Search for a specified minimum direct gap in crystals that contain sulfur

The aim is to find, among 11 crystals that contain sulfur, one whose minimum direct gap equals 2.443 eV within 0.090 eV. Candidates are calculated one at a time with LAK, using VASP. The calculations start from structures previously relaxed with r2SCAN.

The mean atomic mass, known beforehand for all candidates, is given in the table below.

```
candidate          mean atomic mass (u)
Y4Sb2S3 (P-43m)                    77.3
GeBi2Te2S2 (Cm)                   115.7
Na3SbS4 (I-43m)                    39.9
Zn3Se2S (P3m1)                     64.4
MgHg3S4 (Pm)                       94.3
In2Se2S (Cm)                       83.9
Ag3AsS4 (I-42m)                    65.8
Hf2Sn2TeS7 (Cm)                    78.9
SnPb4Se3S2 (R-3m)                 124.9
CdZnS2 (I-42d)                     60.5
PbSO3 (P2_1/m)                     57.5
```

Earlier results for crystals that contain sulfur show that those with a higher mean atomic mass mostly have a smaller minimum direct gap. This guides the choice of candidates. Na3SbS4 is calculated first and gives a minimum direct gap of 2.721 eV. This is above the target, so a crystal with a higher mean atomic mass is next: PbSO3, with 57.5 u. It gives 3.938 eV. The result for PbSO3 does not follow the expected trend and moves away from the target. The mean atomic mass is therefore not the sole influence, and further candidates are calculated. To lower the result, we select MgHg3S4, with a higher mean atomic mass of 94.3 u. Its value is 0.847 eV. Drawing a straight line through the last two points gives a mean atomic mass of about 75.3 u for the target. Y4Sb2S3, with 77.3 u, is the nearest of those left and gives 0.209 eV. With Y4Sb2S3, the result departs further from the target, contrary to expectation. Factors other than the mean atomic mass therefore matter, and we continue. To raise the result, we select CdZnS2, with a lower mean atomic mass of 60.5 u. Its value is 2.399 eV. This crystal is therefore the one sought, found after five runs.